## Screening of crystals of space group P3m1 for a target density

Which of 13 crystals of space group P3m1 has a density of 2.940 g/cm³, to within 0.090 g/cm³, is determined by calculating one candidate after another with GFN1-xTB in tblite.

For all candidates, the mean atomic mass is available beforehand. The values are listed below.

```
candidate   mean atomic mass (u)
Si3Ge13                    64.28
Si12Sn3C                   44.07
SiGe6Sn5                   88.12
Si5Ge7                     54.07
SiGe6Sn                    72.82
AlGa7As8                   69.65
In6SbAs5                   98.77
TiV2MoN4                   37.72
AlGaIn4P6                  61.82
Al2Ga2AsP3                 45.16
B8P7N                      19.83
Al6GaBAs8                  52.61
Si3Ge3SnC                  54.11
```

Earlier results for crystals of space group P3m1 show that those with a higher mean atomic mass mostly have a higher density. This was used to guide the choice of candidates.

The calculation for In6SbAs5, chosen as the first candidate, gives 5.622 g/cm³.

This result is too high, so a crystal with a lower mean atomic mass is taken next: Al2Ga2AsP3, with a mean atomic mass of 45.16 u. It gives 3.413 g/cm³.

Assuming a linear relation between the last two points, the target corresponds to a mean atomic mass of roughly 33.68 u. Among the candidates left, TiV2MoN4 is closest at 37.72 u, and it yields 7.063 g/cm³.

Contrary to the expected trend, the value for TiV2MoN4 lies further from the target. This shows that the mean atomic mass is not the only relevant factor, and further candidates are calculated. Since the value is too high, the search moves to a lower mean atomic mass. For B8P7N, with 19.83 u, 2.961 g/cm³ is obtained.

This crystal is thus the one sought, and no further candidates were calculated. In total, four runs were made.